## Adjustment of strain along [001] under uniaxial stress to reach a target volume per atom in Ba2ZrHfO6 (P4/mmm)

The question considered here is the strain along [001] under uniaxial stress at which Ba2ZrHfO6 (P4/mmm) attains a volume per atom of 14.783 Å³, with a tolerance of 0.010 Å³. Calculations with PET-MAD-S 1.6+D3(BJ), carried out in UPET, are used to answer it. Calculations are available only at 0, +0.75, +1.5 and +2.25 %.

Initially, a run is made at 0 %. It returns 14.582 Å³. The value obtained so far is too low. Since stretching a crystal usually gives it more volume, the next setting is +1.5 %, which gives 14.721 Å³. A straight line through the last two runs reaches the target at about +2.17 %. The nearest available setting lies at +2.25 %, where the result is 14.789 Å³. With this result inside the tolerance, the search is complete after three runs.

The following table gives all runs in the order in which they were made.

| strain (%) | volume per atom (Å³) |
|---|---|
| 0 | 14.582 |
| 1.5 | 14.721 |
| 2.25 | 14.789 |